The target is a maximum zone-centre phonon frequency without LO shift of 198.77 cm⁻¹, with a tolerance of 30.00 cm⁻¹. There are 11 crystals that contain molybdenum to choose from. We calculate them one at a time, with PET-OMAD-S in UPET 0.3.1.

Before we start, let us look at what is known. Earlier calculations provide the mean nearest-neighbour distance of each candidate. The table lists them.

| candidate | mean nearest-neighbour distance (Å) |
|---|---|
| ZrMoTe8 (P422) | 2.848 |
| Zr2TiMoSi8 (Amm2) | 2.522 |
| TaVMoP3 (P-6) | 2.416 |
| TiMoN (Pmn2_1) | 2.054 |
| Ta2MoS8 (Cmmm) | 2.317 |
| Ti2Al5Mo (Pmm2) | 2.683 |
| W3MoO12 (R-3) | 1.899 |
| W3MoO12 (Pmm2) | 1.825 |
| MoSnSe4 (I-4) | 2.403 |
| Zr3MoN4 (P-6m2) | 2.207 |
| W3MoO12 (Cm) | 1.791 |

Earlier work on crystals that contain molybdenum gives us a hint. If the mean nearest-neighbour distance is larger, the maximum zone-centre phonon frequency without LO shift is mostly lower. We follow this hint when choosing.

Our first choice is Zr2TiMoSi8. For it we obtain 449.03 cm⁻¹.

The target is lower than this. We move to a crystal with a larger mean nearest-neighbour distance. That is ZrMoTe8, at 2.848 Å. The result is 217.14 cm⁻¹.

That is a match. The crystal meets the target of 198.77 cm⁻¹, and the search ends after two runs.